**Screening crystals that contain gallium by band gap**

This search looked for a band gap of 1.692 eV, within 0.070 eV, among 10 crystals that contain gallium. The band gap was computed candidate by candidate with PBE in PySCF. Before these calculations, the structures were relaxed with PBEsol.

The mean atomic mass of each candidate was already known and is listed below.

| candidate | structure | mean atomic mass (u) |
|---|---|---|
| GaN | zinc blende | 41.9 |
| Ga2AsN | P-4m2 | 57.1 |
| Ga2CuAgSe4 | I-4 | 78.3 |
| GaP | zinc blende | 50.3 |
| Ga3AlN4 | P3m1 | 36.5 |
| GaIn2SbAs2 | P3m1 | 95.2 |
| Ga2AsP | P-4m2 | 61.3 |
| AlGa3P4 | P-4m2 | 45.0 |
| Hf4AlGaC2 | P-6m2 | 104.3 |
| GaAs | zinc blende | 72.3 |

The search drew on earlier results for crystals that contain gallium, in which a higher mean atomic mass mostly coincided with a smaller band gap.

1. Candidate 1, GaIn2SbAs2, gave a band gap of 0.000 eV.
2. Below target, so the search moved to a lower mean atomic mass: GaP (50.3 u) gave 1.619 eV.
3. Linear estimate of the mean atomic mass at the target: about 48.3 u. Nearest remaining candidate: AlGa3P4 (45.0 u). Result: 1.620 eV.
4. Since the value fell short of the target, GaN was chosen for its lower mean atomic mass of 41.9 u. Its result was 1.737 eV.

This was the crystal sought, and the search for 1.692 eV ended after four runs.